## Effective electron mass across crystals that contain indium: locating a target value

Among 11 crystals that contain indium, we seek one whose effective electron mass is 0.58 mₑ within 0.02 mₑ, calculating candidates one by one with PBE in GPAW. Before these calculations, the geometries were relaxed with PBE+D3(BJ). For each candidate, the band gap is known from earlier calculations and appears in the following table.

```
candidate,band gap (eV)
InAgCl4 (C2/m),1.775
GaInSeS (R3m),0.775
GaIn3Se3S (P3m1),0.403
AlInAg2Cl8 (P-1),1.883
Ga3InSe3S (P3m1),0.556
ScInO3 (P3m1),1.186
In4Se3S (P3m1),0.447
GaInSe2 (R3m),0.343
Ga2InSe2S (Cm),0.792
GaInS2 (P-3m1),1.003
Ga3InSe2S2 (Pm),0.972
```

Among crystals that contain indium, a larger band gap mostly goes with a larger effective electron mass, according to earlier results. The search uses this trend to pick the next candidate.

GaInS2 comes first and gives 0.17 mₑ. The next candidate, AlInAg2Cl8, has a larger band gap of 1.883 eV, chosen because the last result was too low. Its result is 0.58 mₑ. This is the crystal that matches 0.58 mₑ, found after two runs.